The following runs, performed with PBE in VASP, seek the strain along [001] under uniaxial stress that brings the transverse strain of Zr3Hf3N4 (C2/m) to -0.61 %, with a tolerance of 0.07 %. Calculations are available only at the following settings: -3, -1.5, +1.5 and +3 %.

The search begins at +1.5 %, where the result is -0.34 %. So far the result is too high. It is known that a crystal that is stretched in one direction usually shrinks across it. The search therefore moves to +3 %, which yields -0.66 %. The deviation from the target is within the tolerance, and the search stops here.